### Exercise: a search through crystals with the zinc-blende structure for a chosen band gap

We have 11 crystals with the zinc-blende structure and want the one with a band gap of 2.75 eV, allowing 0.20 eV. The band gap is calculated with HLE16 in VASP 6.6.1 for one candidate at a time. Before these calculations, all structures were relaxed with r2SCAN. Each candidate comes with a known mean atomic mass, shown in this table.

```
candidate,mean atomic mass (u)
ZnTe,96
BeO,13
BeTe,68
SiC,20
GaSb,96
ZnSe,72
InSb,118
BeS,21
SiGe,50
GaP,50
BeSe,44
```

We pick candidates with one trend in mind. In earlier results for crystals with the zinc-blende structure, a higher mean atomic mass mostly came with a smaller band gap. We start with BeSe. Its band gap is 4.10 eV. Too high. Next is BeTe, whose mean atomic mass is higher, at 68 u. Its result is 3.23 eV. A straight line through the last two results puts the target at a mean atomic mass of about 81 u. Of the remaining candidates, ZnSe (72 u) comes nearest, and it gives 2.62 eV. That meets the target of 2.75 eV within the tolerance, so this is the crystal we wanted.